Selecting from crystals that contain barium by effective hole mass

Calculations with PBEsol in VASP, done for one candidate at a time, are used to find which of 12 crystals that contain barium has an effective hole mass of 1.2 mₑ, within 0.1 mₑ.

Known values of minimum direct gap, from earlier calculations, are collected in the table below for all candidates.

| candidate | structure | minimum direct gap (eV) |
|---|---|---|
| BaSrAs4O12 | P2/m | 3.469 |
| BaSr3Si4N8 | Cm | 2.761 |
| BaLaBiH8 | C2 | 1.407 |
| BaCaF4 | R-3m | 6.587 |
| Ba3In2O5F2 | I4/mmm | 2.675 |
| BaNa2SiSe4 | I-42m | 2.171 |
| Ba3Ti2SnO9 | Cmmm | 2.391 |
| Ba2BiSbO6 | R-3 | 2.699 |
| Ba3Hf2TiO9 | P-3m1 | 2.781 |
| Ba2SO | R-3m | 1.983 |
| Ba5Se4O | I4/mmm | 1.346 |
| BaYbMg4Bi4 | C2/m | 0.345 |

In earlier results for crystals that contain barium, those with a larger minimum direct gap were mostly the ones with a larger effective hole mass. This is used to pick the next candidate. First comes Ba2SO, whose effective hole mass comes out as 0.7 mₑ. The next candidate, Ba3Hf2TiO9, has a larger minimum direct gap (2.781 eV), as the last result was too low. It gives 1.1 mₑ. The target of 1.2 mₑ is met within the tolerance by this crystal, and no further candidates are needed.